We search 11 crystals that contain cadmium for a maximum zone-centre phonon frequency without LO shift of 522 cm⁻¹, within 20 cm⁻¹. One candidate is calculated at a time, with MACE-MPA-0 in MACE.

Below is the mean nearest-neighbour distance for each candidate. These values come from earlier calculations.

| candidate | mean nearest-neighbour distance (Å) |
|---|---|
| TaCd2SbAs4 (Pmm2) | 2.595 |
| La2CdSiO6 (P4/mmm) | 2.064 |
| SmCd (CsCl type) | 3.307 |
| TbGaCd2 (Heusler) | 3.093 |
| ZrCdO3 (R3c) | 2.117 |
| CaCdAsI (Pmm2) | 2.770 |
| Zn6CdO7 (Imm2) | 2.019 |
| MgCd2CuO4 (P3m1) | 2.044 |
| Mg10CdPb (P-62m) | 3.154 |
| CdSnTe2 (R-3m) | 3.111 |
| Mg3CdO4 (Pm) | 2.009 |

In earlier results for crystals that contain cadmium, the mean nearest-neighbour distance and the maximum zone-centre phonon frequency without LO shift mostly move in opposite directions. A larger mean nearest-neighbour distance points to a lower maximum zone-centre phonon frequency without LO shift. This guides the search. First we calculate SmCd. The maximum zone-centre phonon frequency without LO shift is 100 cm⁻¹. Too low. We pick a candidate with a smaller mean nearest-neighbour distance, TaCd2SbAs4 (2.595 Å). The result is 212 cm⁻¹. This is too low. So a crystal with a smaller mean nearest-neighbour distance is next: Zn6CdO7, with 2.019 Å. It gives 514 cm⁻¹. This crystal is the match. The search took three runs.